**Screening point defects in crystals that contain gallium by substitution energy**

Using UPET 0.3.1 at the PET-OMat-S level, we looked for a crystal among 15 point defects in crystals that contain gallium whose substitution energy is 2.070 eV, within 0.200 eV, one calculation at a time.

For each candidate, the change in volume per atom from earlier calculations is as follows:

| candidate | crystal structure | defect | change in volume (%) |
|---|---|---|---|
| GaP | zinc blende | Se-doped, cell of 32 atoms | 1.149 |
| Al3Ga3PN5 | P3m1 | Pb-doped, cell of 36 atoms | 4.427 |
| MgAlGaO4 | Imma | Na-doped, cell of 28 atoms | 2.525 |
| AlGaO3 | R3c | Cd-doped, cell of 40 atoms | 2.402 |
| AlGaCu2Se4 | I-4 | Te-doped, cell of 32 atoms | 1.489 |
| HfGaNi | P-62m | Li-doped, cell of 27 atoms | −0.266 |
| GaSb | I-4m2 | Se-doped, +3% biaxial strain in the (001) plane, cell of 32 atoms | −0.200 |
| Ga3InP4 | R3m | S-doped, cell of 32 atoms | 0.357 |
| Ga6In2Sb3As5 | P3m1 | P-doped, cell of 48 atoms | −0.547 |
| ZnGaAu | P-62m | In-doped, cell of 27 atoms | 2.582 |
| Ga3AlAs4 | Pmm2 | Ge-doped, cell of 32 atoms | 0.564 |
| AlGa2PN2 | Cm | Sn-doped, cell of 36 atoms | 9.838 |
| Al3Ga2In3N8 | P3m1 | Si-doped, cell of 48 atoms | −0.777 |
| GaInN2 | P-4m2 | Si-doped, −2% biaxial strain in the (001) plane, cell of 32 atoms | −0.665 |
| AlGa2AsP2 | P3m1 | Sn-doped, cell of 24 atoms | 2.323 |

Earlier results for point defects in crystals that contain gallium suggest that the substitution energy is mostly higher where the change in volume per atom is larger, and the search uses this as a guide.

1. First up is Cd-doped AlGaO3: its substitution energy comes out at 3.524 eV.
2. Above the target, hence a smaller change in volume per atom: S-doped Ga3InP4, with 0.357 %, gives −0.079 eV.
3. A straight line through the last two results puts the target at a change in volume per atom of about 1.577 %. Of those left, Te-doped AlGaCu2Se4 comes nearest (1.489 %), and it gives 0.615 eV.
4. Too low. A larger change in volume per atom should help, so Sn-doped AlGa2AsP2 (2.323 %) comes next, giving 2.196 eV.

This is the crystal sought, so the search ends here.